Using PBE in Quantum ESPRESSO, we calculate the work function of candidates from a set of 12 films that contain zinc, one at a time, until one lies within 0.09 eV of 5.57 eV. Earlier calculations give the mean nearest-neighbour distance for each of the candidates, as listed below.

| candidate | crystal structure | film | mean nearest-neighbour distance (Å) |
|---|---|---|---|
| MgZn3O4(010) | Amm2 | 4.0 Å | 1.93 |
| Zn2AlNi3(101) | P4/mmm | 8.0 Å | 2.45 |
| Mn3Zn2Al(110) | P4/mmm | 5.8 Å | 2.61 |
| Zn3CuAg(11-20) | P3m1 | 8.5 Å | 2.54 |
| Mg3Zn2O5(100) | C2/m | 4.4 Å | 1.90 |
| SrZnPdSi2(100) | I-4m2 | 8.5 Å | 2.60 |
| SrHfZn2(110) | P4/mmm | 9.8 Å | 2.90 |
| MnZnTe2(10-10) | P-3m1 | 14.2 Å | 2.81 |
| ZnCu(110) | CsCl type | 6.3 Å | 2.55 |
| Hf4ZnSi(100) | I422 | 6.6 Å | 2.71 |
| Mg5Zn(10-11) | – | 11 Å, Zn at the surface | 2.99 |
| BaHfZn2(110) | P4/mmm | 5.0 Å | 2.88 |

Among films that contain zinc, a larger mean nearest-neighbour distance mostly goes with a smaller work function, according to earlier results. That helps us decide which candidate to try. Our first candidate, Mn3Zn2Al(110), gives a work function of 4.29 eV. The value is below the target, so we go to a smaller mean nearest-neighbour distance. MgZn3O4(010), with 1.93 Å, gives 5.58 eV. With this result, the crystal we were after has been found.